We look among 9 crystals that contain oxygen for one with a maximum zone-centre phonon frequency without LO shift of 770.46 cm⁻¹, within 20.00 cm⁻¹. The maximum zone-centre phonon frequency without LO shift is calculated for one candidate at a time, with PBEsol in the unnamed code. Known values of mean nearest-neighbour distance from earlier calculations:

| candidate | structure | mean nearest-neighbour distance (Å) |
|---|---|---|
| GeSnO4 | P6_3mc | 1.756 |
| SnSiO4 | I-4 | 1.684 |
| Cd3HgO4 | Pm-3m | 2.365 |
| Ba2ZnMoO6 | Fm-3m | 2.125 |
| Y2O3 | R-3c | 2.224 |
| Cs2CuAuO2 | C2/m | 2.239 |
| BaO | P6_3/mmc | 2.593 |
| TiGeP2O | Cc | 1.992 |
| YTaO4 | P2_1 | 2.033 |

Among crystals that contain oxygen, those with a larger mean nearest-neighbour distance mostly have a lower maximum zone-centre phonon frequency without LO shift, according to earlier results. The search uses this trend.

We start with SnSiO4. It gives 932.28 cm⁻¹. Since the value is too high, we try GeSnO4. Its mean nearest-neighbour distance of 1.756 Å is larger. The result is 1018.88 cm⁻¹. Against expectation, GeSnO4 moved the result away from the target. Mean nearest-neighbour distance is only part of the picture. The search continues. Since the value is too high, we try YTaO4. Its mean nearest-neighbour distance of 2.033 Å is larger. The result is 782.28 cm⁻¹. This is the crystal sought. In total, three runs were made.